The pressure at which CdGa2Se4 (I-4) reaches a given band gap

The target is a band gap of 1.34 eV for CdGa2Se4 (I-4), within 0.01 eV. The setting to vary is the pressure. Each run uses PBE in the unnamed plane-wave code. We can run the calculation at 0, 0.9, 4.5 and 9 GPa only.

The first run is at 4.5 GPa. It gives 1.46 eV. This is above the target. With only one run, the direction is unclear. So we also run at 0.9 GPa. The result is 1.38 eV. From the last two runs, a straight line puts the target at about −0.90 GPa. The nearest setting is 0 GPa. There we get 1.34 eV. This is within the tolerance of the target value. We stop here after three runs.